On the shear strain between [001] and [110] needed for a given band gap in Sc2Si2O7 (Fd-3m)

To find the shear strain between [001] and [110] that brings the band gap of Sc2Si2O7 (Fd-3m) to 3.54 eV within 0.01 eV, runs with PBEsol in CP2K are made at several settings. Prior to the calculations, r2SCAN was used to relax the crystal structures. Runs could be performed at 0, +2.25, +4.5 and +6.75 % and at no other settings.

To begin with, a run at 0 % gives 3.79 eV. With the first run placed at the extreme end of the range and its result too high, the search could only move in one direction. +2.25 % was therefore tried next, giving 3.77 eV.

Further along, at +4.5 %, the value becomes 3.66 eV, the previous step having been too short. Drawing a straight line through the last two results puts the target near +7.0 %, so the next run is at +6.75 %, the closest setting available. It gives 3.54 eV. Since this is within the tolerance of the target value, the search was complete after four runs.